**A screen of crystals of space group Immm for a chosen maximum zone-centre phonon frequency without LO shift**

We have 9 crystals of space group Immm. We want one whose maximum zone-centre phonon frequency without LO shift is 463 cm⁻¹, give or take 10 cm⁻¹. The maximum zone-centre phonon frequency without LO shift comes from MACE-MPA-0 calculations in MACE, one crystal after another. The mean atomic mass is already known for each candidate. The table lists it.

```
candidate  mean atomic mass (u)
YIn2N3                       60
Sc2TaNbO8                    41
Nb2NiSi2                     60
W2MoN3                       84
FePb2O3                      86
Fe3Pd                        68
Zr3HfO8                      48
LuBi2N3                     106
ZnSn2O3                      58
```

For crystals of space group Immm, a higher mean atomic mass mostly means a lower maximum zone-centre phonon frequency without LO shift. We use this to choose the next candidate. We calculate Nb2NiSi2 first. It gives 392 cm⁻¹. Since the result is too low, we choose a crystal with a lower mean atomic mass. This is Zr3HfO8, at 48 u. Its result is 729 cm⁻¹. A straight line through the last two results reaches the target at a mean atomic mass near 57 u. The closest candidate still left is ZnSn2O3 (58 u), which gives 461 cm⁻¹. This is the crystal we wanted. It took three runs.